# The maximum gap near the Fermi level of mercury-doped crystals and the selection of a candidate

Among 16 mercury-doped crystals, the aim is to find one with a maximum gap near the Fermi level of 0.58 eV, within 0.08 eV, calculating one candidate at a time with PBE in Quantum ESPRESSO 7.5.

Listed in the following table is the change in volume per atom of each candidate, as obtained in earlier calculations.

```
candidate,crystal structure,defect,change in volume (%)
LiF,I4/mmm,"Hg-doped, +0.5% biaxial strain in the (001) plane, cell of 32 atoms",14.88
Cd2SeS,P3m1,"Hg-doped, −2.4% biaxial strain in the (0001) plane, cell of 36 atoms",0.15
AlIn3O6,R3,"Hg-doped, cell of 40 atoms",0.81
Zn3CdS4,P-43m,"Hg-doped, cell of 32 atoms",1.81
ZnCd2S3,P3m1,"Hg-doped, cell of 24 atoms",0.22
GaN,zinc blende,"Hg-doped, cell of 32 atoms",2.60
Al4AsP3,Amm2,"Hg-doped, cell of 32 atoms",1.25
ScAlCl6,R-3,"Hg-doped, cell of 32 atoms",3.12
Al3InO6,R3,"Hg-doped, cell of 40 atoms",4.44
NaBiO3,R-3,"Hg-doped, cell of 30 atoms",1.16
NaLiNb2O6,R3,"Hg-doped, cell of 40 atoms",4.24
ZnCdTe2,P-4m2,"Hg-doped, cell of 32 atoms",0.16
Cu3AgO2,R-3m,"Hg-doped, cell of 24 atoms",3.21
YAgO2,P6_3/mmc,"Hg-doped, +1.2% biaxial strain in the (0001) plane, cell of 32 atoms",1.13
Ti2GaCuO6,R3,"Hg-doped, cell of 40 atoms",3.45
AlGaIn2O6,R3,"Hg-doped, cell of 40 atoms",3.58
```

For mercury-doped crystals, earlier results indicate that a larger change in volume per atom usually comes with a larger maximum gap near the Fermi level. The search uses this as a guide.

1. With Hg-doped AlGaIn2O6 as the first candidate, the result is 1.07 eV.
2. The result is too high, so the next candidate should have a smaller change in volume per atom: Hg-doped Zn3CdS4, at 1.81 %, which gives 1.43 eV.
3. With Hg-doped Zn3CdS4, the result departs from the target rather than approaching it, so change in volume per atom does not account for everything. The search proceeds. To bring the value down, the next candidate is Hg-doped Cd2SeS, whose change in volume per atom is smaller at 0.15 %. The result is 0.49 eV.
4. From a straight line through the last two points, a change in volume per atom of about 0.31 % should meet the target. The nearest candidate left is Hg-doped ZnCd2S3, at 0.22 %, giving 1.00 eV.
5. Next comes Hg-doped ZnCdTe2, chosen for its smaller change in volume per atom of 0.16 % because the last result was too high, and it yields 0.63 eV.

With this result inside the tolerance, the search among crystals ends after five runs.